For Sr2TiRuO6 (P4/mmm), the question is which biaxial strain in the (110) plane brings the mean nearest-neighbour distance to 2.0921 Å within 0.0020 Å. Calculations with r2SCAN in VASP were used to find out. The calculations were limited to the settings -3, -2, -1 and 0 %. Any answer therefore refers to one of these values rather than to a point in between.

The first run, at 0 %, gives 2.1143 Å. It is known that stretching a crystal usually moves its atoms apart. As the result up to this point was too high, this pointed towards -1 %, which gave 2.1040 Å. A straight line through the last two runs reaches the target at about -2.2 %. The nearest available setting is -2 %, which gives 2.0916 Å. This is within the tolerance, so the search ended here.